### Density of Hf2CN (R-3m) as a function of biaxial strain in the (11-20) plane

This section determines the biaxial strain in the (11-20) plane for which the density of Hf2CN (R-3m) is 12.97 g/cm³ within 0.03 g/cm³. All runs use PET-MAD-S 1.6 in UPET 0.3.1. Runs are available at 0, +1, +2 and +3 % and at no intermediate or further settings.

The first run, at 0 %, gives 13.15 g/cm³. It is known that stretching a crystal usually lowers its density. With the current value too high, this points to +2 % as the next setting. The run gave 12.77 g/cm³. From the last two runs, a linear estimate gives roughly +0.9 %. The next run is therefore at +1 %, the nearest possible setting, and gives 12.96 g/cm³. The result is within the tolerance, which ends the search. In total, three runs were needed.

The table below lists all runs described above in the order in which they were carried out.

| strain (%) | density (g/cm³) |
|---|---|
| 0 | 13.15 |
| 2 | 12.77 |
| 1 | 12.96 |